Finding a crystal of chosen bulk modulus among crystals that contain yttrium

Calculations with PET-OMAD-S in UPET 0.3.1 are run on one candidate at a time to find which of 10 crystals that contain yttrium has a bulk modulus of 174.79 GPa, within 5.00 GPa.

The table sets out the volume per atom of every candidate, as known from earlier calculations.

```
candidate  structure  volume per atom (Å³)
Y2GaSn2As       Amm2                22.981
YNbBe2Ge2      P-3m1                15.187
YAgSn          P-62m                22.673
YH2Cl         P6/mmm                16.285
YScGaAu        P-43m                20.438
NaY2CuS4        Cmcm                20.917
YGa3In2N6       P31m                13.794
YTaO4       I4_1/amd                14.445
YInN2           C2/m                13.495
YZr3B8        P6/mmm                10.469
```

In crystals that contain yttrium, as earlier results show, a lower bulk modulus mostly accompanies a larger volume per atom. The search uses this as a guide.

The search starts with NaY2CuS4, which gives 57.77 GPa.

The last result is too low, so a crystal with a smaller volume per atom comes next: YZr3B8, at 10.469 Å³. It gives 210.79 GPa.

The straight line through the two latest results meets the target at a volume per atom near 12.927 Å³. The next candidate, YInN2 (13.495 Å³), returns 165.05 GPa.

Search closed without a match. On the results so far and the rule guiding the search, the wanted crystal should have a volume per atom between 10.469 Å³ and 13.495 Å³, but none of the untried candidates falls within that range. The nearest result was that of YInN2, at 165.05 GPa.